Search for a target defect formation energy among molybdenum vacancies

Among 14 molybdenum vacancies, one with a defect formation energy of 5.28 eV within 0.10 eV is sought. Candidates are calculated one after another using PBE+D3(BJ) in VASP.

The table below lists the outward shift of the neighbours of each candidate, taken from earlier calculations.

| candidate | crystal structure | defect | mean outward shift of neighbours (Å) |
|---|---|---|---|
| Mo4TeSe3S4 | P3m1 | Mo vacancy (site 3 of 4), cell of 35 atoms | 0.02 |
| TiMo3S8 | P-6m2 | Mo vacancy (site 2 of 2), cell of 35 atoms | 0.05 |
| WMoTeSe3 | Imm2 | Mo vacancy, cell of 23 atoms | 0.01 |
| NbMo3Se8 | Pmm2 | Mo vacancy (site 3 of 3), cell of 23 atoms | -0.04 |
| WMoTe2Se2 | P3m1 | Mo vacancy, cell of 23 atoms | -0.07 |
| WMo3Se8 | P-6m2 | Mo vacancy (site 1 of 2), cell of 35 atoms | -0.03 |
| TaWMo2Se8 | Pmm2 | Mo vacancy (site 1 of 2), cell of 23 atoms | 0.02 |
| NbWMo2S8 | P3m1 | Mo vacancy (site 1 of 2), cell of 35 atoms | 0.06 |
| WMoTe2S2 | P3m1 | Mo vacancy (next to 3 S and 3 Te), cell of 35 atoms | -0.04 |
| VWMo2Se8 | P-6m2 | Mo vacancy, cell of 35 atoms | -0.03 |
| TaMo3S8 | Pmm2 | Mo vacancy (site 3 of 3), cell of 23 atoms | 0.04 |
| W3MoS8 | P-6m2 | Mo vacancy, cell of 47 atoms | -0.01 |
| Mo2TeS3 | P3m1 | Mo vacancy (next to 3 S and 3 Te), cell of 23 atoms | -0.07 |
| WMoSe3S | P3m1 | Mo vacancy, −2% biaxial strain in the (0001) plane, cell of 23 atoms | -0.10 |

The choice of candidates rests on a trend seen in earlier results for molybdenum vacancies, where a larger outward shift of the neighbours mostly comes with a higher defect formation energy.

The first candidate is the Mo vacancy in TiMo3S8, with a defect formation energy of 6.94 eV.

A result above the target calls for a crystal with a smaller outward shift of the neighbours. The next candidate, the Mo vacancy in WMo3Se8 (-0.03 Å), gives 5.41 eV.

This is too high, so a crystal with a smaller outward shift of the neighbours is taken next: the Mo vacancy in NbMo3Se8, whose outward shift of the neighbours is -0.04 Å. It gives 5.25 eV.

This crystal thus meets the target of 5.28 eV within the tolerance and ends the search after three runs.